### Screening films that contain oxygen by ionisation energy

9 films that contain oxygen are candidates. Target ionisation energy: 4.103 eV, within 0.100 eV. Each is calculated in turn with PBEsol in Quantum ESPRESSO.

From earlier calculations, the candidates have the following mean nearest-neighbour distances.

| candidate | crystal structure | film | mean nearest-neighbour distance (Å) |
|---|---|---|---|
| Ba3In2O6(101) | I4/mmm | 4.1 Å | 2.227 |
| In2Si2O7(110) | C2/m | 5.2 Å | 1.722 |
| TaNO(110) | P2_1/c | 10.5 Å | 1.988 |
| SiGeO4(110) | I4_1md | 4.3 Å | 1.743 |
| SrO(110) | rock salt | 7.2 Å | 2.363 |
| La2O3(0001) | P-3m1 | 6.0 Å | 2.409 |
| Li5AlO4(010) | Pmmn | 9.6 Å | 1.827 |
| CaLaAlO4(100) | I4mm | 5.6 Å | 2.012 |
| Y2Si2O7(110) | C2/m | 10.7 Å | 1.738 |

Earlier results for films that contain oxygen show that those with a larger mean nearest-neighbour distance mostly have a lower ionisation energy. This guides the choice.

Start with Y2Si2O7(110). Its ionisation energy is 6.358 eV. To bring the result down, CaLaAlO4(100) was tried, having a larger mean nearest-neighbour distance of 2.012 Å. It gives 4.038 eV. That meets the target. The search ends with this crystal after two runs.